For HfSiO4 (I4_1/amd), the minimum direct gap depends on the biaxial strain in the (001) plane. Runs with rev-vdW-DF2 in VASP are used to find where it equals 5.938 eV, within 0.010 eV. Before these calculations, the structures were relaxed with HSE06. Calculations can be run only at the settings -1, -0.5, 0, +0.5 and +1 %.

At 0 %, the calculation yields 5.801 eV. This is too low. One run does not show which way to go, so a second run follows at -0.5 %. It gives 5.867 eV. A straight line through the last two runs reaches the target at about -1.04 %. The nearest available setting is -1 %, and it gives 5.932 eV. At -1 %, the value of 5.932 eV lies within the tolerance. The search ends after three runs.